I searched 9 crystals that contain titanium for an effective hole mass of 1.178 mₑ, allowing 0.030 mₑ. The calculations were made with TASK in GPAW 26.7.0, one candidate after another. For the structures themselves, I relied on an earlier relaxation with r2SCAN. From earlier calculations, the band gap of every candidate is already known. The values are as follows.

| candidate | band gap (eV) |
|---|---|
| Ba2HfTiO6 (Fm-3m) | 3.312 |
| TiSiO4 (P2_1/c) | 2.337 |
| TiSnPb2O6 (P4/mmm) | 2.628 |
| TiSiS4 (I4_1/amd) | 1.239 |
| Ba2ZrTiO6 (Fm-3m) | 3.248 |
| HfTiSi2S8 (I-4m2) | 1.319 |
| HfTiPt2S8 (C2/m) | 0.701 |
| TiGeSn2O8 (Cmm2) | 2.802 |
| Ba2TiPbO6 (Fm-3m) | 2.186 |

To choose the next candidate, I relied on earlier results for crystals that contain titanium: those with a larger band gap mostly show a larger effective hole mass. The first calculation, for HfTiSi2S8, gave 0.967 mₑ. To bring the value up, the next crystal needed a larger band gap. I took Ba2TiPbO6, with 2.186 eV, and the result was 1.167 mₑ. At 1.167 mₑ, Ba2TiPbO6 meets the target of 1.178 mₑ, and no further runs were needed after two runs.